One at a time, 11 crystals that contain lead are calculated with PET-OMat-S in UPET until one reaches a shear modulus of 30 GPa, within 2 GPa. Earlier calculations provide these mean nearest-neighbour distances for the candidates:

\begin{tabular}{lr}
\hline
candidate & mean nearest-neighbour distance (Å) \\
\hline
SnPb2Se2S (Immm) & 3.007 \\
Na2CoPbO4 (C2/m) & 2.233 \\
TaSnPbC (P3m1) & 2.328 \\
Si3Pb3N8 (P-6) & 1.865 \\
VPb2AsO6 (P4/mmm) & 2.116 \\
MgPb2Te2Se (P-3m1) & 3.061 \\
Sr2HfPbO6 (P4/mmm) & 2.252 \\
ZnCo4Pb (P-6m2) & 2.407 \\
Si4Ge7Pb3 (Cm) & 2.494 \\
SiSn2Pb (R3m) & 2.716 \\
PbSnS3 (R3m) & 2.644 \\
\hline
\end{tabular}

Among crystals that contain lead, earlier results link a larger mean nearest-neighbour distance to a lower shear modulus in most cases. The search uses this. The search starts with SnPb2Se2S, which gives 23 GPa. Too low, so the search moves to a smaller mean nearest-neighbour distance and takes SiSn2Pb (2.716 Å), which yields 20 GPa. The result for SiSn2Pb moved away from the target, against the rule of thumb, so the mean nearest-neighbour distance is not all that counts. The search goes on. A smaller mean nearest-neighbour distance should raise the result, so Si4Ge7Pb3 (2.494 Å) follows and gives 29 GPa. This crystal fits the target, and no further candidates are needed.